The minimum direct gap of crystals that contain indium: finding a match to a target

The task: find which of 11 crystals that contain indium reaches a minimum direct gap of 0.48 eV, within 0.07 eV, calculating one candidate at a time with PBEsol in VASP. Earlier calculations supply the following values of mean nearest-neighbour distance:

```
candidate,structure,mean nearest-neighbour distance (Å)
AlGa2InAs4,Amm2,2.476
AlGa2In3As3P3,Cm,2.469
ScInCd2O5,P6_3/mmc,2.147
ScGaInBN4,P2/m,1.693
LiInS2,I-42d,2.429
AlGaIn3As3P2,Cm,2.468
Mg2Ga3InO8,R-3m,2.005
ScAl2In3N6,C2,2.140
Sc2AlInN4,P-4m2,2.039
Sc2Al2InN5,R3m,2.147
Sc6AlInN8,C2/m,2.169
```

In earlier results for crystals that contain indium, mean nearest-neighbour distance and minimum direct gap mostly move in opposite directions, a larger mean nearest-neighbour distance coming with lower values of minimum direct gap. The next candidate is chosen accordingly.

For ScInCd2O5, the first candidate, the minimum direct gap is 0.87 eV. This is above the target. A candidate with a larger mean nearest-neighbour distance should help, and Sc6AlInN8 has one, at 2.169 Å. Its result is 0.49 eV. This is the crystal that was looked for, and the search ends.